### Matching a target change in volume per atom among gallium-doped crystals that contain nitrogen

Using PBEsol in VASP, we calculate the change in volume per atom of 8 gallium-doped crystals that contain nitrogen one after another until one reaches 1.95 % within 0.20 %. The following table gives the distance to the site's neighbours of each candidate as obtained in earlier calculations.

```
candidate   crystal structure                      defect  mean distance to neighbours (Å)
SiGe5N8                 F-43m  Ga-doped, cell of 28 atoms                           1.9215
In6As5N                  P31m  Ga-doped, cell of 36 atoms                           1.9690
YSc2InN4                 Pmmm  Ga-doped, cell of 32 atoms                           2.2168
Si2N2O                 Cmc2_1  Ga-doped, cell of 30 atoms                           1.8634
SiGe2Sn3N8               C2/m  Ga-doped, cell of 28 atoms                           2.0609
ZnN2O6                   Pa-3  Ga-doped, cell of 36 atoms                           2.0016
Sn3N4                  P6_3/m  Ga-doped, cell of 28 atoms                           1.9330
Mg2AlIN2                I-4m2  Ga-doped, cell of 30 atoms                           1.9973
```

For gallium-doped crystals that contain nitrogen, earlier results link a larger distance to the site's neighbours to a smaller change in volume per atom in most cases, which directs the search. A first calculation for Ga-doped Mg2AlIN2 gives 0.02 %. To bring the value up, we select Ga-doped Si2N2O, whose distance to the site's neighbours of 1.8634 Å is smaller, and obtain 2.48 %. A linear estimate from the last two points suggests a distance to the site's neighbours near 1.8922 Å. The closest remaining candidate is Ga-doped SiGe5N8, at 1.9215 Å, giving 0.77 %. Search terminated without result. From the results so far and the search rule, the sought crystal should have a distance to the site's neighbours between 1.8634 Å and 1.9215 Å. None of the untried candidates falls in this interval. Closest value obtained: 2.48 %, for Ga-doped Si2N2O.